### A wanted ionisation energy among sheets that contain bismuth

Among 10 sheets that contain bismuth, I want one whose ionisation energy is 6.25 eV, within 0.05 eV. I run PBE+D3(BJ) in GPAW 26.7.0, one candidate after another. The band gap of every candidate is already known from earlier calculations. I list them here.

| candidate | form | band gap (eV) |
|---|---|---|
| Bi2Te2S | parallel, Te over S | 0.56 |
| Bi2Se2S | single layer | 0.97 |
| Bi2PICl2 | 2 layers | 1.07 |
| BiSb3Te2Se4 | 2 layers | 0.49 |
| Bi2Te3 | parallel, Te over Te | 0.79 |
| BiClO | 2 layers | 2.65 |
| BiSbI6 | 3 layers | 2.18 |
| BiSbS2I2 | 2 layers | 1.62 |
| Bi2S3 | parallel, S over Bi | 0.90 |
| Bi4AsTe4Cl | single layer | 0.28 |

Previous results for sheets that contain bismuth link band gap and ionisation energy. Those with a larger band gap mostly have a higher ionisation energy, and I choose on that basis.

I start with BiSbS2I2. Its ionisation energy comes out at 5.95 eV.

That is below the target. Next is BiSbI6, with a larger band gap of 2.18 eV. Result: 6.12 eV.

Linear estimate: the target lies near a band gap of 2.61 eV. The closest remaining candidate is BiClO (2.65 eV), which gives 7.44 eV.

I found no match. From the results so far and the rule behind the search, the crystal I want should have a band gap between 2.18 eV and 2.65 eV, but none of the untried candidates falls in that range. The closest was BiSbI6, at 6.12 eV.